# Selecting from crystals that contain hafnium by volume per atom

The question is which of 12 crystals that contain hafnium has a volume per atom of 16.85 Å³, within 0.50 Å³. The volume per atom is calculated with PBEsol in VASP 6.6.1, one candidate at a time.

Already known for each candidate is the mean atomic mass, listed as follows.

```
candidate          mean atomic mass (u)
HfW2MoN4 (P-6m2)                  87.27
ZrHfSnSe6 (P3m1)                  95.81
HfZn4SnO8 (P2/m)                  49.05
ZrHfTi2O8 (P-1)                   41.12
HfVSe4 (Pc)                       90.89
HfTiPb2O6 (I4/m)                  73.68
BaMgZrHfO6 (Pmmm)                 52.73
HfC (WC type)                     95.25
Hf4CN3 (C2/c)                     96.00
SrHfTiSnO6 (Pmm2)                 52.87
ZrHfSe4 (P4/mmm)                  97.60
HfTiSi2O8 (I-4m2)                 34.21
```

In crystals that contain hafnium, as earlier results show, the volume per atom mostly rises with the mean atomic mass, being larger where the mean atomic mass is higher, and the choice follows this. For HfW2MoN4, the first candidate, the volume per atom comes out as 10.32 Å³. This result is too low, so a crystal with a higher mean atomic mass is taken next: ZrHfSe4, with a mean atomic mass of 97.60 u. It gives 22.79 Å³. The last two results, joined by a straight line, point to a mean atomic mass of about 92.68 u. Of the remaining crystals, HfVSe4, with 90.89 u, is closest and gives 21.47 Å³. After three runs, the search closes without a match. The guiding rule and the data gathered point to a mean atomic mass between 87.27 u and 90.89 u, but none of the remaining candidates lies there. The nearest value obtained was that of HfVSe4, at 21.47 Å³.